The target is a lattice parameter a of 4.1478 Å for GeTe (R3m), within 0.0020 Å. The setting to vary is the pressure. Each run uses r2SCAN in VASP. The search is limited to the settings 0, 0.5, 1 and 2 GPa.

At 0 GPa, the first run yields 4.1871 Å. The value so far is too high. We know that pressure usually shortens the lattice parameters. The next setting is therefore 1 GPa. It gives 4.1672 Å. A straight line through the last two runs reaches the target at about 1.97 GPa. The nearest available setting is 2 GPa. It gives 4.1477 Å. The result is close enough to 4.1478 Å. No further run is needed.

Below is the complete list of runs, in the order in which they were done.

```
pressure (GPa)   a (Å)
0               4.1871
1               4.1672
2               4.1477
```